To find the share of Ga replaced by Al that gives LiGaO2 (Pna2_1) a lattice parameter c of 4.8847 Å (within 0.0060 Å), we ran a series of r2SCAN calculations in VASP 6.6.1. Only the settings 0, 25, 50, 75 and 100 % can be used here, so any value in between has to be judged from these runs.

At 75 %, the result is 4.9125 Å.

The value is above the target. With only one point we cannot tell the direction, so we try 50 %, which gives 4.9509 Å.

Drawing a straight line through the last two results, the target falls at about 93 %. The nearest setting we can use is 100 %. It gives 4.8807 Å.

This falls inside the tolerance, so no further runs are needed. In total the search took three runs.